For Mg3Zn2CdSe3S3 (P31m), the strain along [0001] under uniaxial stress giving a mean nearest-neighbour distance of 2.4194 Å within 0.0007 Å is located with PET-OMAD-S calculations in UPET. The settings available for runs are limited to -2.4, -1.2, 0, +1.2 and +2.4 %.

At 0 %, a value of 2.4122 Å is obtained. It is known that stretching a crystal usually moves its atoms apart. With the current value too low, +1.2 % was therefore chosen next, and 2.4156 Å was obtained. A straight line through the last two runs reaches the target at about +2.5 %. The nearest available setting is +2.4 %, which gives 2.4198 Å. This result lies within the tolerance of the target value, so no further runs were made.